# Screening crystals that contain nitrogen for a target minimum direct gap

Task: find which of 10 crystals that contain nitrogen has a minimum direct gap of 1.5 eV, within 0.1 eV. Minimum direct gap calculated one candidate at a time with PBE in GPAW. Geometry from a prior relaxation with PBEsol. Listed below: candidates and mean atomic mass (known beforehand).

| candidate | structure | mean atomic mass (u) |
|---|---|---|
| Y2GaN3 | P3m1 | 48.26 |
| BeSiN2 | I-42d | 16.28 |
| Al4GaInN6 | P3m1 | 31.38 |
| Sc2GaN3 | P6_3/mmc | 33.61 |
| Sc2GaN3 | I4/mmm | 33.61 |
| Li2GeN2 | I4/mmm | 22.90 |
| ScAl2N3 | I-4m2 | 23.49 |
| AlGa3B2N6 | Cm | 28.48 |
| Ge2SiN4 | Cc | 32.77 |
| YMgGaSnN4 | Pm | 44.71 |

Earlier results for crystals that contain nitrogen show that a higher mean atomic mass mostly goes with a smaller minimum direct gap. This guides the choice of candidates here.

Began with BeSiN2, which gives 3.6 eV.

Too high, so the search moves to a higher mean atomic mass. Sc2GaN3 (I4/mmm), with 33.61 u, gives 0.5 eV.

A line through the last two points gives mean atomic mass near 28.02 u. AlGa3B2N6, at 28.48 u, is nearest. Result 2.9 eV.

Linear estimate puts the mean atomic mass at about 31.47 u, so Al4GaInN6 (31.38 u) is next. It gives 1.5 eV.

This crystal fits. No further candidates checked.